We are looking among 9 crystals of space group Pmmm for one with a bulk modulus of 184 GPa, give or take 6 GPa. Candidates are calculated one by one with PET-MAD-S 1.6 in UPET 0.3.1.

For each candidate, the volume per atom from earlier calculations is listed below.

```
candidate  volume per atom (Å³)
CsKCa2Sb2                45.683
Pb4Se3S                  28.880
ZrTa3C4                  11.555
CsKCa2P2                 35.910
CsPbIF2                  31.306
CsKCa2As2                38.343
Y2ScInN4                 13.423
TiTaW2                   16.474
TiNbV2Si4                13.855
```

For crystals of space group Pmmm, earlier results point to a trend: as the volume per atom goes up, the bulk modulus mostly goes down. So a larger volume per atom suggests a lower bulk modulus, and we pick accordingly.

For the first candidate, CsKCa2As2, the bulk modulus is 25 GPa. Since the value is too low, we try TiTaW2, which has a smaller volume per atom of 16.474 Å³. Result: 186 GPa. The search is done, since this crystal is the match. Total: two runs.